Picking one of the crystals that contain copper by its density

Our question: which of 11 crystals that contain copper has a density of 6.33 g/cm³, within 0.20 g/cm³? We calculate the density for one candidate at a time, with PBEsol in GPAW. Below is the known mean atomic mass of each candidate.

\begin{tabular}{lrr}
\hline
candidate & structure & mean atomic mass (u) \\
\hline
Cu4As2Se & P-6m2 & 69.0 \\
TiCu & Pmma & 55.7 \\
TiCu2W & P4mm & 89.7 \\
CuSbS2 & Pmn2\_1 & 62.4 \\
AlInCu & half-Heusler & 68.4 \\
BaMnCu2 & P4/mmm & 79.8 \\
NiCuAg4Sn2 & Pm & 98.9 \\
CuAgAs2S2 & Pmc2\_1 & 64.2 \\
AlCuTe2 & Pmn2\_1 & 86.4 \\
In2CuAg & Pmm2 & 100.3 \\
In2CuSn & P2\_1/m & 103.0 \\
\hline
\end{tabular}

In earlier results for crystals that contain copper, mean atomic mass and density mostly rise together. So we pick candidates by their mean atomic mass.

1. We begin with CuSbS2. Its calculated density is 5.12 g/cm³.
2. Since the value is too low, a crystal with a higher mean atomic mass is chosen next. This is Cu4As2Se, with 69.0 u, and it gives 6.36 g/cm³.

We have found the crystal we were looking for. The search is over.